This search looks for the pressure at which the minimum optical phonon frequency of Co3IrSi3Ge (R3) comes to 111 cm⁻¹, within 2 cm⁻¹, using SevenNet-l3i5 in SevenNet. Only the settings 0, 2.5, 5, 7.5 and 10 GPa are available for runs.

The first run, at 10 GPa, gives 119 cm⁻¹.

The first run uses a setting at the end of the available range and gives a value that is too high. Only settings on one side remain, so the next run uses 5 GPa, which gives 103 cm⁻¹.

A straight line through the last two runs reaches the target at about 7.5 GPa. The nearest available setting is 7.5 GPa, which gives 111 cm⁻¹.

With the result inside the tolerance around the target of 111 cm⁻¹, the search finishes after three runs.